### Finding the biaxial strain in the (0001) plane that gives MoSi2C3 (P3m1) a desired density

For MoSi2C3 (P3m1), the biaxial strain in the (0001) plane is sought at which its density comes to 4.609 g/cm³, within 0.005 g/cm³, by means of PBEsol calculations performed with VASP 6.6.1. Calculations are available only at 0, +0.5, +1 and +1.5 %, so the answer can be given only in terms of these settings.

The search begins at 0 %, where the calculation yields 4.684 g/cm³.

The value obtained so far is too high, and since stretching a crystal usually lowers its density, the next run was placed at +1 %, which gave 4.612 g/cm³. This falls within the tolerance around the target of 4.609 g/cm³, so the search closes after two runs.